## Searching among crystals of space group R3m for a given maximum zone-centre phonon frequency without LO shift

We look among 14 crystals of space group R3m for one with a maximum zone-centre phonon frequency without LO shift of 895.1 cm⁻¹, within 30.0 cm⁻¹. The candidates are calculated one after the other with PET-OMAD-S, using UPET 0.3.1.

The table below lists the bulk modulus of each candidate, taken from earlier calculations.

```
candidate    bulk modulus (GPa)
LaTlAsCl                   22.3
ZrHfRu2Sb2                136.7
SiSn2C5                   149.2
AlBPN                     166.1
Zn3Cd2TeS4                 60.4
HgCdSe2                    50.8
Sn2Pb5Se2S5                52.9
Si4SnC5                   190.6
Hg4Te3Se                   42.6
ZrNbSiC                   161.6
Ga4InAs2N3                101.3
Y2Al2GaN5                 141.6
Ta4B3                     220.2
Zr2Nb2VN5                 258.9
```

Within crystals of space group R3m, earlier calculations suggest that a higher bulk modulus usually comes with a higher maximum zone-centre phonon frequency without LO shift. That tendency guides which candidate is tried next.

1. The search begins with Y2Al2GaN5, for which the calculation gives 781.7 cm⁻¹.
2. The result is below the target. We therefore move to a higher bulk modulus and take AlBPN (166.1 GPa), which gives 834.8 cm⁻¹.
3. The last two results, taken on a straight line, point to a bulk modulus of about 193.9 GPa. We therefore take Si4SnC5, whose bulk modulus of 190.6 GPa is nearest, and obtain 899.6 cm⁻¹.

This crystal is therefore the one we were looking for, and no further candidates need checking.